## Finding the biaxial strain in the (0001) plane that gives WSeS (P6_3mc) a chosen in-plane stress

The aim is to find the biaxial strain in the (0001) plane at which WSeS (P6_3mc) has an in-plane stress of 4.398 GPa, within 0.500 GPa. Each run is an optB88-vdW calculation in VASP. A run can be set up at -2, -1, +1 and +2 %, but not at any other setting.

The first run, at -1 %, gives -2.590 GPa. So far the result is too low. It is known that more stretching needs more tensile stress. This points to +1 % as the next setting, which gives 2.395 GPa.

A straight line through the last two runs reaches the target at about +1.8 %. The nearest available setting is +2 %, which gives 4.629 GPa. This is within the tolerance, and the search ends after three runs.